## Finding the pressure that gives BiSb3Te3Se3 (R3m) a set change in volume per atom

VASP calculations with rev-vdW-DF2 guide the search. The target is a change in volume per atom of -4.8 % for BiSb3Te3Se3 (R3m), within 0.5 %. We vary the pressure. Only a fixed set of settings is available: 1.5, 3, 4.5 and 6 GPa.

At 4.5 GPa the calculation gives -8.6 %. The value is too low. One run does not show which way to go, so we try 3 GPa. It gives -6.3 %. A straight line through the last two runs reaches the target at about 2.0 GPa. The nearest available setting is 1.5 GPa. It gives -3.6 %. We find no suitable setting. The target of -4.8 % falls between the results for the neighbouring settings 1.5 GPa and 3 GPa. Both lie outside the tolerance. Of the two, 1.5 GPa comes closest with -3.6 %. Interpolating in a straight line, we estimate the target at about 2.2 GPa.

The table below gives the runs in the sequence they were made.

| pressure (GPa) | change in volume (%) |
|---|---|
| 4.5 | -8.6 |
| 3 | -6.3 |
| 1.5 | -3.6 |